Here is a search problem. Which of these 11 crystals that contain selenium has a density of 6.25 g/cm³ to within 0.10 g/cm³? We answer it with VASP at the r2SCAN level, one candidate after another.

The table below gives the mean atomic mass of each candidate, which is known beforehand.

| candidate | mean atomic mass (u) |
|---|---|
| Cd4Te2SeS (P3m1) | 102 |
| Zn3Be2Se4S (R3m) | 56 |
| Cd2HgTe2Se (P3m1) | 127 |
| Hg4TeSeS2 (P3m1) | 134 |
| ZnBePbSe3 (P3m1) | 86 |
| BeCd3SeS3 (R3m) | 65 |
| Zn2PHSe5 (P-1) | 62 |
| Hf2SeN2 (Immm) | 93 |
| BeCu2SnSe4 (Ama2) | 71 |
| Cu3AsSe3 (R3c) | 72 |
| NaLi7Se4 (P-43m) | 32 |

This trend holds for crystals that contain selenium in earlier results: a higher mean atomic mass mostly comes with a higher density. It helps us decide which candidate to try.

The first candidate is Zn2PHSe5. Its density comes out as 4.05 g/cm³.

Being below the target, the result points to a higher mean atomic mass. For Cd4Te2SeS (mean atomic mass 102 u), the calculation gave 5.45 g/cm³.

A straight line through the last two results puts the target at a mean atomic mass of about 125 u. Of the remaining candidates, Cd2HgTe2Se comes nearest (127 u), and it gives 6.31 g/cm³.

So this crystal is the one we were looking for.